The pressure is varied until the change in volume per atom of ScAlN2 (P3m1) comes to -3.3 %, within 0.5 %. The runs use PBE in SIESTA 5.4.2. The available settings are 5, 10, 15 and 20 GPa, and no others can be run.

A first run at 10 GPa gives -10.0 %.
The value is too low. With only one run the direction is unknown, so the next run is at 5 GPa. It gives -3.0 %.
That meets the target within the tolerance, so the search finishes with two runs.
An interpolation between the runs puts exactly -3.3 % at about 5.21 GPa.